The task is to find, among 15 crystals that contain titanium, one with a formation energy of -2.717 eV/atom within 0.100 eV/atom. Candidates are calculated one after another using PBEsol in VASP 6.6.1. From previous calculations we already know the mean nearest-neighbour distance of each candidate. These values are collected in the following table.

```
candidate   structure  mean nearest-neighbour distance (Å)
Ti2NbVO8           Cm                               1.8704
Li2TiWO6           R3                               1.8950
TiO           WC type                               2.1338
CaTi2S4          Imma                               2.3878
HfTi2NbN4        P4mm                               2.1047
HfTiGe2O8         I-4                               1.8275
TiNbV2O8         Immm                               1.9458
ThZrTiO6           Cm                               1.9964
Sr2HfTiO6        C2/m                               2.0836
Ti7IrSi8           Pm                               2.4680
Sc2TiSiO7          Cm                               1.7781
TiTaW2Mo4        R-3m                               2.7118
HfTiNb2O8        Cmm2                               2.0127
Ti3Nb3SnSb         R3                               2.6707
HfTi3S8          C2/m                               2.3796
```

Earlier results for crystals that contain titanium show that those with a larger mean nearest-neighbour distance mostly have a higher formation energy, and we use this to guide the choice.

1. The first candidate is TiTaW2Mo4, whose formation energy comes out at -0.143 eV/atom.
2. The result is above the target, so we move to a crystal with a smaller mean nearest-neighbour distance. We choose HfTiNb2O8 (2.0127 Å), which gives -2.987 eV/atom.
3. The last two results, joined by a straight line, point to a mean nearest-neighbour distance near 2.0791 Å. We therefore try Sr2HfTiO6 (2.0836 Å), the nearest remaining candidate, and obtain -3.387 eV/atom.
4. The result for Sr2HfTiO6 moved away from the target, against the rule of thumb, so the mean nearest-neighbour distance is not all that matters. The search continues. To bring the value up, we pick a crystal with a larger mean nearest-neighbour distance: HfTi3S8, at 2.3796 Å. This gives -1.298 eV/atom.
5. A straight line through the last two results puts the target at a mean nearest-neighbour distance of about 2.1785 Å. Of the remaining candidates, TiO comes nearest (2.1338 Å), and it gives -2.648 eV/atom.

The target of -2.717 eV/atom is met within the tolerance, so this is the crystal we wanted.